Here the question is at which thickness of a film with (100) faces the density of states near the Fermi level of OsB2 (Pmmn) comes to 0.335 states/eV per atom (within 0.006 states/eV per atom). Calculations with PBEsol in Quantum ESPRESSO 7.5 provide the answer. Runs are available at 4.3, 5.7, 7.2 and 8.6 Å and at no other settings.

The first run, at 4.3 Å, gives 0.360 states/eV per atom. Because the first run was already at a limit of the range and came out too high, the remaining choices all fall on one side. 7.2 Å was next in line and produced 0.320 states/eV per atom. The results at 4.3 Å and 7.2 Å lie on either side of the target, so 5.7 Å, which lies between them, is the next setting to try. It gives 0.339 states/eV per atom. The result falls within the tolerance, so this setting is the one we keep.